## Searching crystals of two elements for a chosen band gap

There are 8 crystals of two elements to choose from. We want one whose band gap is 3.89 eV, to within 0.10 eV. The band gap is calculated for each candidate in turn, with VASP at the MS2 level. The geometries come from an earlier relaxation with r2SCAN+rVV10.

Known values of mean atomic mass for the candidates:

```
candidate  structure  mean atomic mass (u)
BN          P6_3/mmc                    12
Se2C            Pa-3                    57
Te2C            Pa-3                    89
FeCl3            R-3                    41
MnBr2           R-3m                    72
CrCl3            R-3                    40
SnSe            Pnma                    99
BN               R3m                    12
```

Earlier results for crystals of two elements show a trend. Those with a higher mean atomic mass mostly have a smaller band gap. We use this to guide the choice.

We start with CrCl3. The result is 2.83 eV. Since the value is too low, we look for a lower mean atomic mass. BN (P6_3/mmc) has 12 u. It gives 3.95 eV. This is the crystal the search was after. It took two runs to find it.